### A wanted transverse speed of sound for Ta3Al2W3 (R32) by adjusting the share of Ta replaced by Nb

The question is which share of Ta replaced by Nb gives Ta3Al2W3 (R32) a transverse speed of sound of 2.572 km/s, with a tolerance of 0.010 km/s. PET-OMAD-S calculations in UPET settle it. Runs are restricted to 0, 33.3, 66.7 and 100 %, and the search is confined to these settings.

First, 100 %: the run gives 2.744 km/s. The opening run, at the extreme setting, gave a value above the target. That leaves settings on a single side, and 66.7 % came next, with a result of 2.652 km/s.

A linear estimate puts the target at roughly 38 %, so the next run is at 33.3 %, the closest setting. It gives 2.571 km/s. This is within the tolerance. The search is complete after three runs.